Here we search for one setting. What pressure brings the density of TiOF2 (P4/mmm) to 3.102 g/cm³? We accept any result within 0.007 g/cm³. The runs use UPET 0.3.1 with PET-OMAD-S. Keep in mind that we cannot pick any setting we like. Runs exist for 0, 1.5, 3, 4.5 and 6 GPa and nothing else.

We start at 0 GPa. The result is 3.038 g/cm³. Physics tells us that pressure raises the density. The value is too low, so we step to 3 GPa. The result is 3.106 g/cm³. That meets the tolerance. No further runs are needed. If we interpolate between runs, the exact value of 3.102 g/cm³ falls at about 2.82 GPa.